**Selecting from crystals of space group P3m1 that contain carbon by Young's modulus**

This search covers 9 crystals of space group P3m1 that contain carbon, and the aim is a Young's modulus of 382 GPa within 20 GPa. Candidates are calculated one by one with PBEsol in VASP. Earlier calculations give the formation energy of each candidate, as listed below.

```
candidate  formation energy (eV/atom)
Ta2WCN2                       -0.9180
Nb2WCN2                       -0.9213
Si5C                           0.2674
ZrHfCN                        -1.3436
Si2GeC3                       -0.0476
VMoC                          -0.3743
HfTi2CN2                      -1.6159
SiPbC2                         0.8542
V2WCN2                        -0.9053
```

The choice draws on earlier results for crystals of space group P3m1 that contain carbon: those with a higher formation energy mostly show a lower Young's modulus.

First in line is SiPbC2, whose Young's modulus is 229 GPa.

The value lies below the target, so the search turns to a lower formation energy and takes Si5C, at 0.2674 eV/atom. This gives 144 GPa.

The result for Si5C moved away from the target, against the rule of thumb, so the formation energy is not all that counts. The search continues. With the result too low, V2WCN2 is chosen for its lower formation energy of -0.9053 eV/atom. It yields 643 GPa.

Drawing a straight line through the two latest results gives a formation energy of about -0.2919 eV/atom. Among the remaining crystals, VMoC (-0.3743 eV/atom) is nearest, with a result of 385 GPa.

That value lies close enough to 382 GPa, and this crystal ends the search after four runs.